We wanted to find the biaxial strain in the (001) plane at which the volume per atom of SiC (zinc blende) came to 10.18 Å³, within 0.02 Å³, and answered this with PBEsol calculations in Quantum ESPRESSO 7.5. The available settings were -3.6, -2.4, -1.2 and 0 %, and no calculations were made between or beyond them.

The first run, at 0 %, gave 10.33 Å³. At this stage the value was too high. It is known that stretching a crystal usually gives it more volume. The search therefore continued with -2.4 %, and the result was 10.00 Å³.

From the last two runs, a linear estimate put the target at about -1.1 %. The nearest setting we could use was -1.2 %. It gave 10.17 Å³. The result was close enough to 10.18 Å³, within the tolerance, and the search stopped here.